Task: find the strain along [1-100] under uniaxial stress at which Zn5SeS4 (R3m) has a volume per atom of 19.931 Å³ ± 0.006 Å³, using PBEsol in VASP 6.6.1. You can run the calculation at -0.5, 0, +0.5 and +1 %, but at no other setting.

At 0 %, the first result is 19.832 Å³. The current result is too low. Because stretching a crystal usually gives it more volume, the step goes to +0.5 %. It gives 19.886 Å³.

A straight line through the last two results points to roughly +0.92 %. We take +1 %, the nearest setting available, and get 19.930 Å³. That meets the target 19.931 Å³ within the tolerance. Search complete after three runs.